We searched for the pressure at which YAl2Si2 (P-3m1) had a change in volume per atom of −8.0 %, allowing a deviation of 0.3 %. All runs used PBEsol in the unnamed plane-wave code. We restricted ourselves to 2, 4, 6 and 8 GPa, because no calculations could be carried out at any other setting.

Our first run was at 4 GPa. It gave −4.3 %. The result was too high. With only one point we could not know which way to go, so a second run at 6 GPa followed. It gave −6.1 %. The last two runs defined a straight line, which met the target at about 8.1 GPa. We chose 8 GPa as the nearest setting, and it gave −7.8 %. The value lay within the tolerance, and the search was complete after three runs.